Adjusting pressure to set the mean nearest-neighbour distance of Ti2TaVSi4 (Pmm2)

Objective: find the pressure at which the mean nearest-neighbour distance of Ti2TaVSi4 (Pmm2) reaches 2.5374 Å within 0.0030 Å. Each run is an optB88-vdW calculation in CP2K. Runs are available only at the following settings: 0, 4, 8, 12 and 16 GPa.

First run: setting 0 GPa, result 2.5692 Å. Because pressure usually brings the atoms closer together, and the value obtained so far is too high, the search moves to 4 GPa. This run gives 2.5497 Å. Assuming a linear dependence between the last two runs gives 6.5 GPa. The closest setting available, 8 GPa, yields 2.5363 Å. The tolerance is met. No further runs are made.

Summary of all runs, in the order carried out:

```
pressure (GPa)  mean nearest-neighbour distance (Å)
0                                            2.5692
4                                            2.5497
8                                            2.5363
```